Calculations with MACE-MPA-0 in MACE serve to establish the pressure at which HfTa2VO8 (C222) attains a lattice parameter a of 5.616 Å, within 0.003 Å. The available runs are restricted to the settings 0, 3, 6, 9 and 12 GPa.

A first calculation at 6 GPa gives 5.622 Å.

As the current value is too high and pressure usually shortens the lattice parameters, the search moves to 12 GPa. The result there is 5.595 Å.

The target is bracketed by the runs at 6 GPa and 12 GPa. The next run, at 9 GPa, gives 5.608 Å.

Neither 6 GPa nor 9 GPa, which are neighbours among the available settings, gives a result within the tolerance, although the target of 5.616 Å lies between them. The nearest is 6 GPa with 5.622 Å. Interpolating linearly, the target would be reached at about 7.3 GPa.